## Matching a set refractive index within crystals of space group R-3m that contain oxygen

One candidate at a time, the refractive index of 12 crystals of space group R-3m that contain oxygen is calculated with PBEsol in VASP 6.6.1 until one comes to 1.887, within 0.020. The table lists the minimum direct gap of every candidate, taken from earlier calculations.

| candidate | minimum direct gap (eV) |
|---|---|
| Mg2Pt3O8 | 1.756 |
| RbScO2 | 3.605 |
| LiScO2 | 3.811 |
| CaZn3O4 | 1.637 |
| ScAgO2 | 2.692 |
| Sc3Zn2GaO8 | 2.923 |
| BiOF | 3.069 |
| Ba3As2O8 | 4.483 |
| Sn2SO3 | 1.844 |
| BaCaC2O6 | 4.175 |
| LuAgO2 | 2.974 |
| YAuO2 | 2.555 |

Earlier results for crystals of space group R-3m that contain oxygen show that those with a larger minimum direct gap mostly have a lower refractive index. This guides the choice.

The first candidate is CaZn3O4, with a calculated refractive index of 2.236. To bring the value down, BiOF is taken next, with a larger minimum direct gap of 3.069 eV. It gives 2.181. The value is above the target, so Ba3As2O8 comes next. Its minimum direct gap, 4.483 eV, is larger, and its result is 1.895. The target value 1.887 is met by this crystal, and the search stops.